## A search among crystals that contain antimony for a prescribed effective electron mass

Which of 10 crystals that contain antimony has an effective electron mass of 0.098 mₑ, to within 0.004 mₑ? To answer this, candidates are calculated one after another with r2SCAN in VASP 6.6.1. Structural relaxation was carried out beforehand with a different method, r2SCAN+rVV10.

The candidates and their band gap, as known from earlier calculations, are given in the table below.

| candidate | band gap (eV) |
|---|---|
| GeBiSb3S7 (P3m1) | 0.68 |
| GeSnSb4Te8 (C2/m) | 0.34 |
| Ge2Sb2Se5 (P-3m1) | 0.34 |
| GeBi3SbSe7 (P3m1) | 0.53 |
| GeBi3SbTe7 (P3m1) | 0.66 |
| Pb4Sb2Te2S5 (R-3m) | 0.47 |
| GeBiSb3Se7 (P3m1) | 0.34 |
| GeBi3SbS7 (P3m1) | 0.85 |
| SnBiSbTe4 (C2/m) | 0.56 |
| GeBiSb3Te7 (P3m1) | 0.44 |

For crystals that contain antimony, earlier results indicate that the effective electron mass is mostly larger where the band gap is larger. This trend is used to choose the next candidate. The search begins with Pb4Sb2Te2S5, which gives 0.134 mₑ. The value is above the target. A smaller band gap is therefore sought, and GeSnSb4Te8 (0.34 eV) is calculated next, giving 0.097 mₑ. This crystal therefore meets the target of 0.098 mₑ, and the search concludes after two runs.